### Matching a desired Fermi velocity across crystals of space group P4/mmm that contain nitrogen

We seek, among 8 crystals of space group P4/mmm that contain nitrogen, a crystal whose Fermi velocity equals 5.257 ×10⁵ m/s to within 0.100 ×10⁵ m/s, calculating the Fermi velocity of each candidate in turn with SIESTA using RPBE.

Previous calculations have established the volume per atom for each candidate, and the table that follows gathers these results.

```
candidate  volume per atom (Å³)
NbMoN2                     10.7
HfNbN2                     11.5
ZrTiN2                     11.2
TiNbN2                     10.5
TiMoN2                     10.1
HfSiCN                     11.6
HfTiN2                     11.0
HfTiCN                     11.4
```

Among crystals of space group P4/mmm that contain nitrogen, earlier results indicate that a larger volume per atom mostly goes together with a higher Fermi velocity, which served as a guide in selecting the next candidate.

1. Calculated first, TiNbN2 has a Fermi velocity of 7.877 ×10⁵ m/s.
2. The value lies above the target, which points to a candidate whose volume per atom is smaller. For TiMoN2, with 10.1 Å³, the result is 5.190 ×10⁵ m/s.

The crystal thus satisfies the requirement, and the search concluded after two runs.